The aim here is to find which of 12 crystals of space group P-3m1 has a band gap of 0.247 eV within 0.060 eV, calculating the band gap with LDA in FLEUR MaX-R8.1 for one candidate at a time. The calculations start from structures that had already been relaxed with r2SCAN+D3(BJ).

The following table gives the known mean atomic mass of each candidate.

```
candidate,mean atomic mass (u)
BTe,69.20
MoSeS,68.99
BiS,120.52
ZrSn3Se4S4,74.29
HfTaSe4,112.55
Mo2Se3S,76.81
ZrHf2TiSe8,93.99
PtTeSe,133.88
SiH,14.55
TiReS4,60.39
In4Se3S,91.03
WMoSe2S2,83.64
```

Since earlier results for crystals of space group P-3m1 mostly pair a higher mean atomic mass with a smaller band gap, candidates were chosen with this in mind.

Starting with HfTaSe4, the calculation yields 0.000 eV. As the result falls short of the target, ZrHf2TiSe8, with a lower mean atomic mass of 93.99 u, is calculated next and gives 0.000 eV. To raise the value, the search moves to a lower mean atomic mass and takes WMoSe2S2 (83.64 u), which gives 0.355 eV. Drawing a straight line through the last two points gives a mean atomic mass of roughly 86.79 u for the target, and the nearest remaining candidate, In4Se3S (91.03 u), yields 0.258 eV. The value is close enough to 0.247 eV to identify this crystal as the one sought, after four runs.